### Screening crystals that contain aluminium by minimum direct gap

We searched 13 crystals that contain aluminium for a minimum direct gap of 1.36 eV within 0.10 eV, running LDA in SIESTA on one candidate at a time. The volume per atom of each candidate was known from earlier calculations:

| candidate | structure | volume per atom (Å³) |
|---|---|---|
| Sc2AlN3 | C2/c | 10.08 |
| AlIn3As4 | Pmm2 | 26.23 |
| AlCuW2O8 | P2 | 10.05 |
| Sc3Al2InN6 | P3m1 | 12.90 |
| RbAlC2O6 | R-3 | 11.59 |
| AlB2PN2 | I-4m2 | 9.12 |
| AlIn5As2P4 | Cm | 24.94 |
| AlGa2AsP2 | P3m1 | 20.83 |
| AlIn4As3P2 | R3m | 25.53 |
| Al4GaN5 | R3m | 10.42 |
| AlAgSeS | Cc | 21.91 |
| Al2GaInN4 | P2/m | 9.55 |
| Ga3AlAs4 | Cm | 22.50 |

For crystals that contain aluminium, a larger volume per atom had mostly come with a smaller minimum direct gap in earlier results, so the search followed that trend.

1. For the first candidate, AlIn4As3P2, the minimum direct gap came out as 0.27 eV.
2. Since the result was too low, we chose AlGa2AsP2, with a smaller volume per atom of 20.83 Å³. It gave 1.38 eV.

This crystal was the one sought, which ended the search.